# Among crystals of space group C2/m, a crystal with the wanted density

The density of 12 crystals of space group C2/m is calculated one by one with PBEsol in VASP 6.6.1 until one comes within 0.200 g/cm³ of 4.857 g/cm³.

The candidates are listed below together with their known mean atomic masses.

| candidate | mean atomic mass (u) |
|---|---|
| Rb2CuAuO2 | 77.24 |
| Co3Cu2 | 60.78 |
| Al7GaAs8 | 53.62 |
| YGa3Cu4O8 | 42.52 |
| MgTa2O6 | 53.58 |
| ScIn3Cu4O8 | 48.22 |
| Mg2Mn3O8 | 26.26 |
| MnCoNi2 | 57.81 |
| Zn2As2O7 | 35.69 |
| W2Mo5 | 121.06 |
| KCr3O8 | 26.92 |
| Ti2FeS4 | 39.97 |

For crystals of space group C2/m, earlier results indicate that the mean atomic mass and the density tend to rise together: a higher mean atomic mass mostly means a higher density. The choice of candidates follows this.

The first result is that of MgTa2O6: 7.208 g/cm³. The result is too high. Turning to a lower mean atomic mass, the next candidate is Zn2As2O7 (35.69 u), which gives 4.981 g/cm³. This matches the target of 4.857 g/cm³, so the search stops with this crystal.